## Search among crystals with the cubic perovskite structure that contain oxygen for a chosen mean nearest-neighbour distance

Which of 11 crystals with the cubic perovskite structure that contain oxygen has a mean nearest-neighbour distance of 2.292 Å, within 0.005 Å? The mean nearest-neighbour distance is calculated for one candidate at a time with BLYP in SIESTA 5.4.2.

The mean atomic mass is available for all candidates before the search. The list follows.

| candidate | mean atomic mass (u) |
|---|---|
| KTaO3 | 53.6 |
| HfGeO3 | 59.8 |
| NaTaO3 | 50.4 |
| PbZrO3 | 69.3 |
| KNbO3 | 36.0 |
| CaTiO3 | 27.2 |
| LiNbO3 | 29.6 |
| HfPbO3 | 86.7 |
| SrTiO3 | 36.7 |
| AgNbO3 | 49.8 |
| BaTiO3 | 46.6 |

Within crystals with the cubic perovskite structure that contain oxygen, the mean nearest-neighbour distance is mostly larger where the mean atomic mass is higher. Earlier results show this trend. It guides which candidate comes next.

AgNbO3 is calculated first. It gives 2.183 Å. The value falls short. Moving to a higher mean atomic mass, the next candidate is PbZrO3 (69.3 u). It gives 2.295 Å. PbZrO3 gives 2.295 Å, which matches 2.292 Å within the tolerance. The search used two runs.